The question here is which share of Al replaced by Ga brings the band gap of AlH3 (Fd-3m) to 4.34 eV within 0.20 eV. It is answered with HSE06@PBE calculations in GPAW 26.7.0. The calculations used crystal structures that had been relaxed beforehand with PBEsol. The choice is limited to 0, 25, 50, 75 and 100 %, because runs were possible only at these settings.

Starting at 100 % gives a value of 1.16 eV.

With the first run at the limit of the range and its value too low, only the settings on the far side were left to try. 50 % came next and gave 2.13 eV.

The last step went the right way but not far enough, so the next run is at 25 %, further on. It gives 3.08 eV.

This moved toward the target without reaching it, so we go further to 0 %, which gives 4.22 eV.

The difference from the target is within the tolerance, and the search was complete after four runs.